I look for a minimum direct gap of 2.9 eV, within 0.1 eV, among 11 crystals that contain arsenic. The calculations are done with WC in GPAW 26.7.0, one crystal at a time. For the structures I relied on a prior relaxation with PBEsol, a separate method from the one behind these numbers. For every candidate the mean atomic mass is known in advance, as the following table shows.

```
candidate,structure,mean atomic mass (u)
Al2GaIn2As5,Imm2,72.79
AlAs,wurtzite,50.95
GaInAsP,Pm,72.61
Al3InAs3N,Cm,54.32
Al4AsP3,Pm,34.47
Sr4As2O,I4/mmm,73.76
KAsS2,R-3m,44.53
Al2GaAs3,P3m1,58.08
BiAsO4,I4_1/a,57.98
Na3AsS4,P-43m,34.02
Tl3AsSe3,R3m,132.14
```

Earlier results tell me that, for crystals that contain arsenic, the minimum direct gap mostly goes down when the mean atomic mass goes up. This guides which candidate I try next. To begin, I calculate Al4AsP3 and obtain a minimum direct gap of 1.3 eV. The result is too low. The next candidate should have a lower mean atomic mass, so I take Na3AsS4, with 34.02 u, and obtain 2.9 eV. That meets the target 2.9 eV within the tolerance, so the search ends with this crystal.